Finding a target Fermi velocity among crystals of space group R-3m

Here we have 10 crystals of space group R-3m. We want one whose Fermi velocity is 4.3 ×10⁵ m/s, give or take 0.1 ×10⁵ m/s. The runs use revPBE in GPAW, one candidate at a time. The atomic positions and cells had been relaxed with PBE before these runs.

We start from the mean atomic mass, which is known for all candidates:

| candidate | mean atomic mass (u) |
|---|---|
| TaNbC2 | 74 |
| MgSiSb2 | 74 |
| CoNiO2 | 37 |
| TaVC2 | 64 |
| Hg2SeS | 128 |
| NbCu | 78 |
| TaWC2 | 97 |
| TaMoC2 | 75 |
| NbCr | 72 |
| NbMn | 74 |

For crystals of space group R-3m, earlier results link mean atomic mass and Fermi velocity. Where the mean atomic mass is higher, the Fermi velocity is mostly higher too. This helps us pick candidates.

1. First we calculate TaMoC2. Its Fermi velocity is 5.6 ×10⁵ m/s.
2. The value is above the target. Next comes NbCr, whose mean atomic mass is lower at 72 u. The result is 4.3 ×10⁵ m/s.

With this crystal the search is complete.